Calculations with MACE-MPA-0 in MACE 0.3.16 were run one candidate at a time to find which of 10 crystals that contain nickel had a transverse speed of sound of 2.01 km/s, within 0.06 km/s.

The mean atomic mass of each candidate was already known and is listed below.

| candidate | mean atomic mass (u) |
|---|---|
| TaCo8NiMo2 (Pmm2) | 75.3 |
| Ni2SiGe (P2_1/m) | 54.5 |
| MnCoNi2B2 (Fmm2) | 42.1 |
| Al2NiAg (R-3m) | 55.1 |
| NiPtW2 (C2/m) | 155.4 |
| NiAgIr6 (P-6m2) | 165.0 |
| MnFe2Ni5 (C222) | 57.5 |
| Ni2Au (Immm) | 104.8 |
| Co2NiPtSi4 (Pm) | 60.5 |
| Fe2NiPt (Cmmm) | 91.4 |

For crystals that contain nickel, earlier results had shown that the mean atomic mass and the transverse speed of sound mostly moved in opposite directions, with a higher mean atomic mass giving a lower transverse speed of sound. We relied on this when choosing.

The first candidate was Fe2NiPt, whose transverse speed of sound came out at 2.68 km/s. With the result too high, we chose NiPtW2, whose mean atomic mass of 155.4 u was higher. Its calculation gave 2.02 km/s. This crystal met the requirement, and no further candidates were checked.